### A survey of crystals of space group P4_2/mmc in pursuit of a target mean nearest-neighbour distance

The task is to find, among 12 crystals of space group P4_2/mmc, one whose mean nearest-neighbour distance equals 2.73 Å to within 0.04 Å. Candidates are calculated one after another with PET-OMat-S, using UPET. Each candidate's mean atomic mass is known from the outset and appears in the table below.

```
candidate	mean atomic mass (u)
NiO	37.3
AlAgPtRu	107.8
MnAlCo2	49.9
MgAuPd2	108.5
TlAuPd2	153.5
PtO	105.5
InAuPd2	131.2
NiS	45.4
LiTiPbH6	29.8
MnNi2Si	50.1
AgO	61.9
PdO	61.2
```

Earlier results for crystals of space group P4_2/mmc show that those with a higher mean atomic mass mostly also have a larger mean nearest-neighbour distance, and this guides the choice among the candidates.

The first calculation, for AgO, yields 2.16 Å.

The result falls short of the target, and the search turns to a higher mean atomic mass. The choice is MgAuPd2, at 108.5 u, which yields 2.74 Å.

The result identifies this crystal as the one sought, which concludes the search.